The question here is at which pressure the change in volume per atom of Cd2SnTeSe2 (P3m1) reaches -2.162 %, within 0.300 %. Calculations with PBEsol in GPAW are used to answer it. Calculations are available only at the following settings: 1.5, 3, 4.5 and 6 GPa.

We begin at 3 GPa and obtain -4.300 %. Being below the target, this result calls for a second run to find the trend. At 4.5 GPa we obtain -6.110 %. The last two runs, joined by a straight line, suggest about 1.2 GPa. We therefore try 1.5 GPa, the nearest available setting, which gives -2.279 %. That is close enough to the target of -2.162 %, and the search stops.